The aim is to find the biaxial strain in the (010) plane that brings the in-plane stress of Al4Sb3As (Cm) to −1.66 GPa, within 0.20 GPa. We answer this with PBEsol in VASP. The available settings are limited to -1.5, -0.75, +0.75 and +1.5 %.

The first run, at −0.75 %, gives −0.87 GPa.

We know that more stretching needs more tensile stress. As the present value is too high, the search continues with −1.5 % and obtains −1.76 GPa.

This satisfies the tolerance, and the search concludes.